Search over pressure for a wanted Poisson's ratio in TiO2 (I4_1/amd)

Search over pressure for TiO2 (I4_1/amd), target Poisson's ratio 0.3624 within 0.0004, using PBEsol in Quantum ESPRESSO. Only 0, 2.5, 5 and 7.5 GPa are available as settings.

The first setting, 7.5 GPa, gives 0.3706. Value too high at the extreme setting of the first run. That leaves settings on one side only. Next: 2.5 GPa, giving 0.3657. A straight line through the last two runs reaches the target near -0.9 GPa. The nearest available setting is 0 GPa, which gives 0.3623. The target of 0.3624 is met within tolerance, so the search stops here.